### A target mean nearest-neighbour distance among crystals of space group P3m1 that contain carbon

Using PET-MAD-S 1.6 in UPET, candidates from 10 crystals of space group P3m1 that contain carbon are calculated one after the other until one has a mean nearest-neighbour distance within 0.0100 Å of 2.1788 Å. Candidates and their known mean atomic mass:

```
candidate   mean atomic mass (u)
Hf3Al2WC2                   99.7
NbW3CN3                     87.3
Hf2TaSi3C6                  57.9
TaBiC2                     103.5
Ti2W3CN4                    71.5
MoC                         54.0
TiTa5Al2C4                  87.9
MoSiC2                      37.0
Ti2TaSi3C6                  36.1
Zr2TaSi3C6                  43.3
```

For crystals of space group P3m1 that contain carbon, past results show a higher mean atomic mass usually together with a larger mean nearest-neighbour distance. Candidates are picked accordingly.

Starting with Ti2W3CN4, the result is 2.1442 Å. Below target, so the next pick is NbW3CN3, whose mean atomic mass, 87.3 u, is higher. Result: 2.1734 Å. That matches the target within tolerance, and the search ends with this crystal.